# The minimum direct gap of MoSeS (R3m) and the pressure needed to hit the target

The question was what pressure brings the minimum direct gap of MoSeS (R3m) to 1.74 eV, give or take 0.01 eV. I searched for the answer with optB88-vdW in VASP. I should mention that the geometries were relaxed beforehand with PBE+D3(BJ). Of all the settings, only 0, 1, 2, 3 and 4 GPa are open to me for runs.

I started at 0 GPa and got 1.67 eV.
The value from my first run was too low, and that run had used the last setting available in that direction. That left one side only, so I tried 1 GPa and got 1.69 eV.
That moved toward the target, though not enough. I continued to 2 GPa and got 1.71 eV.
Still not far enough, so I pushed on to 3 GPa, which gave 1.74 eV.
Close enough to the target, so I stopped here.

Below are all the runs I just described, in the order I made them.

```
pressure (GPa)	minimum direct gap (eV)
0	1.67
1	1.69
2	1.71
3	1.74
```